Finding the biaxial strain in the (100) plane that gives GeSe (Pnma) a chosen band gap

The question is at which biaxial strain in the (100) plane the band gap of GeSe (Pnma) reaches 0.528 eV, within 0.020 eV. Calculations with rev-vdW-DF2 in Quantum ESPRESSO are used to answer it. Calculations are available only at -2.4, -1.6, -0.8 and 0 %.

The initial run is made at 0 % and gives 0.662 eV. The opening run, at an outermost setting, returned a value above the target. All remaining candidates lie on one side of it. The search continues with −1.6 %, which gives 0.333 eV.

A linear estimate based on the two most recent runs gives about −0.65 %. The nearest setting available is −0.8 %, and the result there is 0.516 eV. This meets the target of 0.528 eV within the tolerance. Three runs were needed in total.